Which thickness of a film with (11-20) faces gives Na2BrCl (R-3m) the wanted electron affinity

This search looks for the thickness of a film with (11-20) faces that gives Na2BrCl (R-3m) an electron affinity of 1.75 eV, within 0.01 eV. Each run is a calculation with HSE06@PBE in GPAW. The atomic positions and cells come from an earlier relaxation with LDA. The calculations could be run only at 4, 8, 11.9 and 15.9 Å.

The search begins at 4 Å, which gives 1.81 eV. The first result, from an end of the range, was too high. All remaining settings lie on one side of it. The next choice is 8 Å. That run returns 1.75 eV. This result is close enough to the target of 1.75 eV. The search is over after two runs.